## Looking through crystals of space group C2/m that contain oxygen for a wanted shear modulus

Using MACE-MPA-0 in MACE, calculate the shear modulus of 14 crystals of space group C2/m that contain oxygen one by one until one comes to 36 GPa within 3 GPa.

The candidates and their formation energies, known from earlier runs:

```
candidate,formation energy (eV/atom)
Al2Ga2SnO8,-2.395
Li2GaInO4,-1.950
Ca3PbO4,-2.571
ZrSiSn2O8,-2.387
Si3GeO8,-2.521
Ba2LaNbO6,-3.134
YInCu2O4,-1.857
In4GeO8,-1.656
LuScO3,-3.695
Ba2SnPbO6,-2.081
LaTaPb2O6,-2.482
ZrHfSn2O8,-2.693
CuSnO3,-1.262
Sb4PClO4,-0.991
```

Within crystals of space group C2/m that contain oxygen, earlier results suggest that a higher formation energy mostly means a lower shear modulus. Candidates picked with that in mind.

The first crystal calculated is Si3GeO8, giving 182 GPa. The value is too high, so the next pick has a higher formation energy. Sb4PClO4, with -0.991 eV/atom, gives 14 GPa. A straight line through the last two results puts the target at a formation energy of about -1.191 eV/atom. Nearest of those left is CuSnO3, at -1.262 eV/atom, and it gives 34 GPa. This is the crystal sought (target 36 GPa). Search stopped after three runs.